### Selection of a crystal from crystals of the NiAs type by its Fermi velocity

Which of 11 crystals of the NiAs type has a Fermi velocity of 4.657 ×10⁵ m/s, within 0.200 ×10⁵ m/s? The Fermi velocity is calculated for one candidate at a time, with AM05 in Quantum ESPRESSO. The geometries were taken from an earlier relaxation with PBE.

The candidates are listed below together with their known mean atomic mass.

<table>
<tr><th>candidate</th><th>mean atomic mass (u)</th></tr>
<tr><td>CrTe</td><td>89.8</td></tr>
<tr><td>WN</td><td>98.9</td></tr>
<tr><td>PtSb</td><td>158.4</td></tr>
<tr><td>MoN</td><td>55.0</td></tr>
<tr><td>MnTe</td><td>91.3</td></tr>
<tr><td>FeSb</td><td>88.8</td></tr>
<tr><td>PdSb</td><td>114.1</td></tr>
<tr><td>NbN</td><td>53.5</td></tr>
<tr><td>CdTe</td><td>120.0</td></tr>
<tr><td>ZnTe</td><td>96.5</td></tr>
<tr><td>NiSb</td><td>90.2</td></tr>
</table>

A trend known from earlier results for crystals of the NiAs type was used: a higher mean atomic mass mostly goes with a higher Fermi velocity. For the first candidate, WN, a value of 7.906 ×10⁵ m/s is found. With the result too high, NbN is taken next, as its mean atomic mass of 53.5 u is lower. It gives 4.549 ×10⁵ m/s. The target 4.657 ×10⁵ m/s is thereby met, so this crystal was taken as the one looked for.